The question addressed here is at which biaxial strain in the (0001) plane the density of LiNbO3 (R3c) comes to 4.525 g/cm³, allowing a deviation of 0.010 g/cm³. Calculations with PBE, run in SIESTA 5.4.2, are used to answer it. The settings available for runs are -1.5, -0.75, 0, +0.75 and +1.5 %, and each run uses exactly one of them.

The initial run is made at 0 % and gives 4.478 g/cm³. The value so far was too low, and since stretching a crystal usually lowers its density, the search moved to −0.75 %, which gave 4.526 g/cm³. That result lies close enough to the target of 4.525 g/cm³, and no further runs were needed.